This section follows a search through 13 crystals of space group Amm2 for a Young's modulus of 179.11 GPa, with a tolerance of 4.00 GPa, where each candidate was calculated in turn with MACE-MPA-0+D3(BJ) in MACE 0.3.16.

Known from earlier work, the volume per atom of each candidate appears in the table below.

\begin{tabular}{lr}
\hline
candidate & volume per atom (Å³) \\
\hline
KScZr2O6 & 14.5 \\
KScHf2O6 & 13.8 \\
SrZr2PbO6 & 14.5 \\
Ba2TiPbO6 & 14.8 \\
Sr2HfTiO6 & 13.2 \\
Ba3HfTi2O9 & 13.7 \\
KHf2BiO6 & 14.2 \\
MgSiP2O8 & 10.2 \\
TaSbO5 & 14.1 \\
K2PtIBr3 & 35.5 \\
Ba3Ti2SnO9 & 13.5 \\
Ga4AsP3 & 20.9 \\
RbScHf2O6 & 14.0 \\
\hline
\end{tabular}

The choice of candidates was guided by a trend seen earlier for crystals of space group Amm2: where the volume per atom is larger, the Young's modulus is mostly lower. The search begins with Ba3HfTi2O9, which gives a Young's modulus of 209.37 GPa. The value is too high, which points to a crystal with a larger volume per atom, and Ba2TiPbO6, whose volume per atom is 14.8 Å³, yields 137.49 GPa. To raise the value, the search moves to a smaller volume per atom and takes KScHf2O6 (13.8 Å³), which gives 176.57 GPa. That matches 179.11 GPa within the tolerance, so this crystal is the one being looked for.